The target was an effective electron mass of 0.798 mₑ, within 0.070 mₑ. The candidates were 11 crystals that contain titanium. I calculated one at a time, with r2SCAN in VASP. Before these runs, the structures were relaxed with a different method, PBEsol. Here is the band gap of each candidate from earlier calculations.

```
candidate                  band gap (eV)
Ti4GeSnO12 (C222)                    4.1
SrLa2TiO6 (R32)                      2.5
CaTiO3 (cubic perovskite)            2.3
Hf2TiO6 (P-3m1)                      2.3
Ca3ZrTi2O9 (P-3m1)                   2.8
Rb2NaTi2AgO6 (C2)                    2.8
ZrHfTiSiO8 (I-4)                     3.6
TiSnPb2S6 (Amm2)                     1.3
ZrHfTiPb3O9 (P3m1)                   3.2
TiSn3Se4S4 (R3m)                     0.3
Ti2GaCuS6 (R3)                       0.4
```

Earlier results help here. For crystals that contain titanium, those with a larger band gap mostly show a larger effective electron mass. So the band gap guides the search. First up was Hf2TiO6. The result was 2.209 mₑ. The value was too high, so the next candidate needed a smaller band gap. Ti2GaCuS6 has 0.4 eV. Its result was 0.717 mₑ. The value was too low, so the next candidate needed a larger band gap. TiSnPb2S6 has 1.3 eV. Its result was 1.096 mₑ. I stopped the search after three runs. We were aiming at 0.798 mₑ, and the crystal did not turn up. From the results and the search rule, its band gap should be between 0.4 eV and 1.3 eV. There is no untried candidate in that range. The nearest result was for Ti2GaCuS6, at 0.717 mₑ.